Runs with optB86b-vdW in VASP are to find the biaxial strain in the (001) plane at which the volume per atom of YAs (rock salt) is 22.41 Å³, within 0.09 Å³. Only -4.5, -3, -1.5 and 0 % are available as settings.

Start at 0 %, giving 24.27 Å³. Stretching a crystal usually gives it more volume. With the value too high, this points to -1.5 %, which gives 23.63 Å³. A straight line through the last two runs reaches the target near -4.4 %. The nearest available setting is -4.5 %, which gives 22.37 Å³. That meets the target of 22.41 Å³ within tolerance after three runs. Search complete.